Tuning the mean nearest-neighbour distance of InCu2 (P6_3/mmc) through the pressure

I looked for the pressure at which InCu2 (P6_3/mmc) has a mean nearest-neighbour distance of 2.567 Å, within 0.002 Å. The runs used r2SCAN in VASP 6.6.1. The calculations can only be done at 0, 2.5, 5 and 7.5 GPa, so those are the values to pick from.

I began with a run at 0 GPa. It came out at 2.583 Å. The value is too high. From physics, pressure usually brings the atoms closer together. So the next run uses 5 GPa. The result is 2.549 Å. A straight line through the last two runs reaches the target at about 2.4 GPa. The nearest available setting is 2.5 GPa. It gave 2.566 Å. This lies within the tolerance of the target. The search took three runs.